Search over biaxial strain in the (0001) plane for a target density of ZrHfNbS6 (P3m1)

Calculations with PBE+D3(BJ) in VASP are used to find the biaxial strain in the (0001) plane at which the density of ZrHfNbS6 (P3m1) comes to 4.91 g/cm³, within 0.02 g/cm³. For this question, results can be obtained at -2.4, -1.2, 0, +1.2 and +2.4 % only.

A first run was made at -1.2 %, giving 5.11 g/cm³.

The result so far is too high. Given that stretching a crystal usually lowers its density, the appropriate next setting is 0 %, and the value obtained with it is 5.00 g/cm³.

A straight line through the last two runs reaches the target at about +1.0 %. The nearest available setting, +1.2 %, was run next and gave 4.91 g/cm³.

The tolerance is met, so the search is ended here.